The question is which of 10 crystals of space group R3m that contain oxygen reaches a formation energy of -2.656 eV/atom, within 0.050 eV/atom. We answer it by calculating one candidate after the other with RPA@r2SCAN in VASP 6.6.1. We did not relax the structures with the same method: that step had already been done with r2SCAN.

The table below lists the mean atomic mass of each candidate, which is already known.

| candidate | mean atomic mass (u) |
|---|---|
| MgGaInO4 | 38.98 |
| Al2O3 | 20.39 |
| AlSbO3 | 39.35 |
| KNaNb2O6 | 34.39 |
| BaTiO3 | 46.64 |
| InGaZnO4 | 44.85 |
| MgCdO2 | 42.18 |
| Ga2O3 | 37.49 |
| KLiNb2O6 | 32.78 |
| In2O3 | 55.53 |

We let earlier results for crystals of space group R3m that contain oxygen guide the choice. In those, a higher mean atomic mass mostly came with a higher formation energy. First we calculate MgGaInO4 and find -2.305 eV/atom. Too high, then, and so the next candidate should have a lower mean atomic mass. We take KLiNb2O6 (32.78 u) and find -2.649 eV/atom. The search is finished, since this crystal comes close enough to -2.656 eV/atom. It took two runs.